Target for ScAlO3 (C2/m): mean nearest-neighbour distance of 1.875 Å, tolerance 0.001 Å. The setting varied is biaxial strain in the (001) plane. Calculations use rigid-ion Morse in LAMMPS 22 Jul 2025. Only -2.25, -1.5, -0.75 and 0 % are open for calculation.

At -2.25 % the result is 1.869 Å. As stretching a crystal usually moves its atoms apart, a value that is too low calls for a step toward -0.75 %. That run gives 1.876 Å. This is within tolerance of the target, so the search ends. For exactly 1.875 Å, interpolation gives about -0.964 %.